Among 12 crystals that contain sulfur, which one has a volume per atom of 23.32 Å³ (within 0.40 Å³)? We compute candidates singly with PET-OMat-S+D3(BJ) in UPET 0.3.1.

The table below lists the known mean atomic mass of each candidate.

```
candidate          mean atomic mass (u)
Zn2TeS (P3m1)                     72.60
ScHS2 (Cmc2_1)                    27.52
In8Se5S3 (Cm)                     88.10
TaCu3Se3S (R3m)                   80.07
Al2In2Se3S (P3m1)                 69.07
Hf2Se3S (Cm)                     104.33
Sc2Sb2Te3S3 (Cm)                  81.24
Al2S3 (P-3m1)                     30.03
W2TeS3 (Imm2)                     98.58
Cu2SO4 (Fddd)                     31.88
In8Se5S3 (Pm)                     88.10
ZnCd2S3 (Cmc2_1)                  64.40
```

Among crystals that contain sulfur, a higher mean atomic mass mostly goes with a larger volume per atom, according to earlier results. This guides our choice of candidates.

We start with Sc2Sb2Te3S3, which gives 26.64 Å³. Since the value is too high, we choose Al2In2Se3S, with a lower mean atomic mass of 69.07 u, and obtain 25.75 Å³. A straight line through the last two results places the target at a mean atomic mass of about 35.84 u. Among the remaining candidates, Cu2SO4 comes nearest, with 31.88 u, and gives 12.58 Å³. A linear estimate from the last two results suggests a mean atomic mass of roughly 62.21 u. The closest remaining candidate is ZnCd2S3 (64.40 u), which yields 23.12 Å³. That matches the target 23.32 Å³ within the tolerance, and the search stops at this crystal after four runs.